At what strain along [11-20] under uniaxial stress does the band gap of Al3GaO6 (R-3) reach 4.223 eV, to within 0.010 eV? We answer this with calculations using PBEsol in CP2K. The calculations were done on structures relaxed beforehand with a separate method, PBE. In this exercise the calculations can be carried out only at the settings -1, 0, +1 and +2 %, so the answer must be chosen from among these values.

The first run, at 0 %, gives 4.391 eV. We are above the target and do not yet know the direction to move in, so we calculate at +2 % as well and get 4.217 eV. That is close enough to 4.223 eV to meet the tolerance, and the search is therefore finished.